For Li2MnCoP2 (P-4m2), the question is which biaxial strain in the (001) plane gives a density of 3.92 g/cm³, to within 0.01 g/cm³. It is answered with PBE calculations in the unnamed plane-wave code. No settings other than -1, -0.5, 0, +0.5 and +1 % are available for calculation.

A first run at +1 % yields 3.85 g/cm³. So far the value is too low. It is known that stretching a crystal usually lowers its density. Accordingly, 0 % is tried next and gives 3.90 g/cm³. The straight line through the two most recent runs meets the target at about −0.40 %. At −0.5 %, the nearest setting, the result is 3.92 g/cm³. This is within the tolerance, so the search ends.